This workflow searches 11 crystals that contain molybdenum for one whose formation energy equals -0.710 eV/atom to within 0.020 eV/atom, calculating candidates one after another with PBE+D3(BJ) in VASP.

Earlier calculations already provide the mean nearest-neighbour distance for every candidate, and these values are collected in the following table.

| candidate | structure | mean nearest-neighbour distance (Å) |
|---|---|---|
| ReW2MoS8 | P3m1 | 2.402 |
| WMo3Se4S4 | Pm | 2.442 |
| VWMo2SO7 | Cm | 2.036 |
| Mo2Se3S | C2/m | 2.463 |
| Mo2TeS3 | Pmn2_1 | 2.450 |
| Mo2Sn2SeS7 | Pm | 2.403 |
| Mo4Se7S | Pm | 2.495 |
| ReMoSe2S2 | P3m1 | 2.438 |
| Ta3MoS8 | Cm | 2.437 |
| NbVMo2S8 | P-6m2 | 2.401 |
| VWMo2Se8 | Pm | 2.518 |

Since, among crystals that contain molybdenum, the formation energy has mostly been higher where the mean nearest-neighbour distance is larger, the workflow takes this into account when choosing the next candidate.

Starting the search, ReW2MoS8 is calculated first and gives -0.815 eV/atom. The result falls short of the target, so the search moves to Ta3MoS8, whose mean nearest-neighbour distance of 2.437 Å is larger. It gives -1.125 eV/atom. Here the rule of thumb fails: Ta3MoS8 moves the result away from the target, showing that the mean nearest-neighbour distance alone does not determine it. The workflow continues with another candidate. With the last result too low, VWMo2Se8 is chosen next for its larger mean nearest-neighbour distance of 2.518 Å. Its calculation gives -0.552 eV/atom. From the last two points, a linear estimate suggests a mean nearest-neighbour distance of roughly 2.496 Å. The candidate nearest to this is Mo4Se7S, with 2.495 Å, and its result is -0.718 eV/atom. With this value the crystal meets the requirement, and no further candidates need to be calculated.